**MgZnO2 (P4/mmm): setting the density by biaxial strain in the (001) plane**

For MgZnO2 (P4/mmm), the question is which biaxial strain in the (001) plane gives a density of 5.360 g/cm³, to within 0.010 g/cm³. It is answered with rigid-ion Morse calculations in LAMMPS. The available settings are limited to -1.2, 0, +1.2 and +2.4 %.

The search starts at 0 %, which gives 5.438 g/cm³. With the result too high and given that stretching a crystal usually lowers its density, the search moves to +2.4 %: 5.272 g/cm³.

From the last two runs, a linear estimate places the target at roughly +1.1 %. The run at +1.2 %, the nearest setting, yields 5.355 g/cm³. That is close enough to 5.360 g/cm³, and the search finishes here.